We're searching for the biaxial strain in the (001) plane that gives ScAlIn2N4 (P2/m) a minimum direct gap of 1.296 eV, plus or minus 0.020 eV, by running PBE in CP2K 2026.2 at several settings. We can only run the calculation at a fixed set of settings, namely -2, -1, 0, +1 and +2 %.

Our first setting is +1 %, and it gives 1.020 eV. We're below the target, and from one run we can't see which way to go. The next run, at 0 %, gives 1.194 eV. A linear estimate from the last two points puts the target near -0.6 %. So we go to -1 %, the closest available setting, and get 1.293 eV. That meets the target of 1.296 eV within the tolerance. The search took three runs in total.